### Target effective hole mass among crystals that contain mercury

A crystal with an effective hole mass of 0.550 mₑ, within 0.020 mₑ, is sought among 11 crystals that contain mercury. One candidate at a time is calculated with GLLB-SC in GPAW. Before these calculations, the structures were relaxed with r2SCAN. We list the minimum direct gap of the candidates in the table below. The values are taken from earlier calculations.

| candidate | structure | minimum direct gap (eV) |
|---|---|---|
| ZnCd2HgS4 | Pm | 1.782 |
| Zn3HgS4 | P3m1 | 1.884 |
| Zn2CdHg3Se3S3 | P31m | 0.811 |
| MgCdHgTe3 | P3m1 | 0.840 |
| ZnCdHgTe3 | Cm | 0.685 |
| Zn2BeHg3Te6 | Cm | 0.540 |
| ZnHgSeS | P3m1 | 0.949 |
| Ga2HgS4 | Ama2 | 1.706 |
| Mg3Hg3SeS5 | P3m1 | 0.896 |
| Cd5HgSeS5 | Cm | 1.653 |
| Zn2Hg2SeS3 | P3m1 | 0.952 |

The choice of candidates is guided by earlier results for crystals that contain mercury. In these, the effective hole mass is mostly larger when the minimum direct gap is larger. The first calculation, for Zn2CdHg3Se3S3, gives 0.186 mₑ. The value lies below the target. The next choice is Zn3HgS4, with a larger minimum direct gap of 1.884 eV. It gives 0.533 mₑ. This crystal meets the target within the tolerance. The search is complete.